### Locating a given density of states near the Fermi level among crystals that contain tantalum

A search was made among 12 crystals that contain tantalum for a density of states near the Fermi level of 0.79 states/eV per atom, within 0.02 states/eV per atom, with each candidate calculated in turn using LDA in GPAW 26.7.0. The following table gives the mean atomic mass of each candidate, which was known before the search began.

\begin{tabular}{lrr}
\hline
candidate & structure & mean atomic mass (u) \\
\hline
TaSi2 & I4/mmm & 79.0 \\
TiTa & R-3m & 114.4 \\
TaClF3 & cubic perovskite & 54.7 \\
Ta2Te & P-3m1 & 163.2 \\
TaVC2 & R-3m & 64.0 \\
TaNbWP3 & P3m1 & 91.8 \\
TaMo2 & I4/mmm & 124.3 \\
TaAsCl & P-6m2 & 97.1 \\
TaNb2Ru2W & P4mm & 125.5 \\
TaW5 & P2/m & 183.4 \\
TaC & WC type & 96.5 \\
ScTaN2 & P6\_3/mmc & 63.5 \\
\hline
\end{tabular}

Earlier work on crystals that contain tantalum had shown a general tendency for a higher mean atomic mass to accompany a higher density of states near the Fermi level, and the search followed this tendency. The first candidate was TaMo2, whose density of states near the Fermi level came out as 0.43 states/eV per atom. To raise the result, a candidate with a higher mean atomic mass was selected, namely Ta2Te (163.2 u). It gave 0.83 states/eV per atom. To lower the result, a candidate with a lower mean atomic mass was selected, namely TaNb2Ru2W (125.5 u). It gave 0.80 states/eV per atom. This crystal matched the target of 0.79 states/eV per atom, and the search ended after three runs.